Let's find, for Sc2GeTe2Se2 (Imm2), the thickness of a film with (100) faces at which the band gap is 0.27 eV, allowing 0.01 eV either way. The calculations are done with PBEsol in Quantum ESPRESSO. Our options for the calculation are 5.6, 8.4, 11.2 and 14 Å. Any answer has to be one of these.

The first run, at 8.4 Å, gives 0.40 eV. The result is too high. To find out which way to go, we need a second point, taken at 11.2 Å, and it comes out at 0.38 eV. We moved toward the target but fell short. Continuing in the same direction to 14 Å gives 0.27 eV. So 14 Å is our answer, with 0.27 eV, found in three runs.